## Pressure required for a target mean nearest-neighbour distance in ZrHfGe2O8 (I-4)

This record addresses the following question: at which pressure does the mean nearest-neighbour distance of ZrHfGe2O8 (I-4) reach 1.8349 Å, within 0.0009 Å? The answer is determined by calculations with PET-OMat-S in UPET. The search is restricted to the computed settings, namely 0, 2.5, 5 and 10 GPa.

The run at 0 GPa, the first of the series, gives 1.8532 Å. As pressure usually brings the atoms closer together, and the value obtained so far was too high, the search continued with 2.5 GPa. The result was 1.8484 Å. From the last two points, a linear estimate puts the target at roughly 9.5 GPa. The nearest setting is 10 GPa, where the result is 1.8349 Å. As the result falls within the tolerance, the search is complete.